For Ni (fcc), we look for the pressure that gives a volume per atom of 10.421 Å³ (within 0.060 Å³). Calculations with ADP in LAMMPS will tell us. The available settings are 0, 3, 6 and 12 GPa. No values in between can be computed here.

We begin with a run at 0 GPa. It returns 10.903 Å³. Physics tells us that pressure lowers the volume per atom. The value is too high, so we step to 3 GPa. The result is 10.731 Å³. A linear estimate gives about 8.4 GPa. We pick 6 GPa, the closest available setting. The run gives 10.571 Å³. Right direction, too small a step. We continue to 12 GPa. There the value is 10.287 Å³. No setting reaches the target. The target of 10.421 Å³ lies between the results for 6 GPa and 12 GPa, which are neighbours, but neither is within the tolerance. The closest is 12 GPa, with 10.287 Å³. A straight line between the two results reaches the target at about 9.2 GPa.

All runs are collected in the following table. They appear in the order in which they were done.

\begin{tabular}{lr}
\hline
pressure (GPa) & volume per atom (Å³) \\
\hline
0 & 10.903 \\
3 & 10.731 \\
6 & 10.571 \\
12 & 10.287 \\
\hline
\end{tabular}